Target: a lattice parameter c of 7.244 Å for TaSiSnC (Pmm2), within 0.003 Å. Calculations with r2SCAN in GPAW search over pressure. The search is limited to runs at 0, 2.5, 5, 7.5 and 10 GPa.

The first run, at 0 GPa, gives 7.298 Å. It is known that pressure usually shortens the lattice parameters. With the current value too high, the next setting is 2.5 GPa, giving 7.276 Å. On a straight line through the last two points, the target lies at about 6.1 GPa. A run at the nearest setting, 5 GPa, gives 7.259 Å. A straight line through the last two runs reaches the target at about 7.2 GPa. The nearest available setting, 7.5 GPa, gives 7.246 Å. That meets the target of 7.244 Å within tolerance. The search stops here, after four runs.